**Identifying a crystal with a chosen effective electron mass among crystals of 5 elements**

We search 13 crystals of 5 elements for one with an effective electron mass of 0.156 mₑ to within 0.020 mₑ, computing each candidate in turn with PBEsol in GPAW. Prior relaxation of the structures used r2SCAN. For each candidate, the band gap is known from earlier calculations and is listed below.

```
candidate             band gap (eV)
Mg3Ti2ZnSi2O12 (P1)           3.356
Al2Ga2SbAs2P (Aem2)           0.679
ZnCd3TeSe2S (Cm)              0.511
BaSrHfSnO6 (P4/n)             4.042
Mg3ZnSi2Sn2O12 (P1)           2.217
Zn3CdTeSe2S (Cm)              0.778
Mg3Zn2BeCd2S8 (Cmm2)          2.240
MgCu2SiSe3S (Cm)              0.866
CaCu2SiSeS3 (Cm)              1.382
Mg2Cd2Te2SeS (Pmm2)           1.041
MgAg2HgAs2S6 (P1)             1.417
Zn3CdTeSeS2 (Cm)              0.387
BaSrHfSnO6 (P4_2/m)           4.047
```

For crystals of 5 elements, a larger effective electron mass has mostly been found together with a larger band gap, and the selection relies on this.

We start with BaSrHfSnO6 (P4/n), which gives 0.363 mₑ. Since the value lies above the target, we choose Mg3Ti2ZnSi2O12, a crystal with a smaller band gap (3.356 eV). It returns 3.466 mₑ. Contrary to the expected trend, Mg3Ti2ZnSi2O12 moves the result away from the target. The band gap is clearly not the whole story. To lower the result, the search moves to a smaller band gap with ZnCd3TeSe2S (0.511 eV), which gives 0.062 mₑ. The last two results, joined by a straight line, point to a band gap of roughly 0.590 eV. Al2Ga2SbAs2P, with 0.679 eV, is nearest among those left and returns 0.146 mₑ. This is the crystal sought, and the search ends after four runs.